**Which of the crystals of space group C2/m has the wanted formation energy**

Among 11 crystals of space group C2/m, we look for one with a formation energy of −2.602 eV/atom ± 0.100 eV/atom. Candidates are calculated one by one with PW91 in SIESTA 5.4.2.

The volume per atom of each candidate is known from earlier calculations and listed below.

```json
[
  {"candidate": "Sn8Se5S3", "volume per atom (Å³)": 27.3},
  {"candidate": "CuAu3Sn4", "volume per atom (Å³)": 23.0},
  {"candidate": "Pb8Se5S3", "volume per atom (Å³)": 29.3},
  {"candidate": "Sr3Zn6Sb2As4", "volume per atom (Å³)": 24.7},
  {"candidate": "LiNbO3", "volume per atom (Å³)": 12.5},
  {"candidate": "Ta2Cl", "volume per atom (Å³)": 18.2},
  {"candidate": "ZrZnO3", "volume per atom (Å³)": 13.7},
  {"candidate": "Sr3CdFe2O6", "volume per atom (Å³)": 14.5},
  {"candidate": "Ba2SO5", "volume per atom (Å³)": 18.3},
  {"candidate": "Ge8Se5S3", "volume per atom (Å³)": 22.4},
  {"candidate": "ScAlSb2O6", "volume per atom (Å³)": 12.8}
]
```

Earlier results for crystals of space group C2/m show that those with a larger volume per atom mostly have a higher formation energy. This guides the choice. The first candidate is Sr3Zn6Sb2As4. Its formation energy comes out as −0.608 eV/atom. Since the value is too high, the next candidate has a smaller volume per atom: ZrZnO3, with 13.7 Å³. Result: −2.648 eV/atom. The search is over: this is the crystal sought. Total: two runs.